# Search over share of Al replaced by B for the transverse speed of sound of AlN (wurtzite)

For AlN (wurtzite), the share of Al replaced by B giving a transverse speed of sound of 6.25 km/s, within 0.06 km/s, was sought. The runs used PBEsol in VASP 6.6.1. Runs were available for 0, 16.7, 66.7, 83.3 and 100 %, and only for these.

A first run was made at 0 %. It gave 6.07 km/s. Next came 66.7 %, which gave 7.90 km/s. It was chosen because the first run, made at an extreme setting, had given a value that was too low, leaving settings on one side only. The target was enclosed by the runs at 0 % and 66.7 %. The next run, at 16.7 %, lay between them and gave 6.37 km/s. Between the neighbouring settings 0 % and 16.7 %, the results bracketed the target of 6.25 km/s, yet neither lay within the tolerance. The nearer of the two was 16.7 %, at 6.37 km/s. Interpolating in a straight line gave about 10 % for the target.